### Finding a wanted bulk modulus among crystals of space group Pnma

I have 9 crystals of space group Pnma to choose from and want one with a bulk modulus of 29 GPa, within 5 GPa. The bulk modulus is calculated with MACE-MPA-0+D3(BJ) in MACE, candidate by candidate.

From earlier calculations I already know the volume per atom of each candidate:

| candidate | volume per atom (Å³) |
|---|---|
| AlHO2 | 7.424 |
| Sb2SeS2 | 25.134 |
| Sb2Se2S | 26.475 |
| Y3NbO7 | 13.419 |
| Lu3NbO7 | 12.677 |
| Li3NO4 | 9.178 |
| ScTa3O9 | 11.254 |
| MgGeO3 | 9.322 |
| Al2GeO5 | 11.156 |

Earlier results on crystals of space group Pnma link a larger volume per atom to a lower bulk modulus in most cases, and I rely on that when picking candidates. First I calculate Al2GeO5, which gives 149 GPa. The result lies above the target. Next I take Sb2SeS2, with a larger volume per atom of 25.134 Å³, and obtain 30 GPa. This crystal meets the requirement, so no further candidates need to be checked.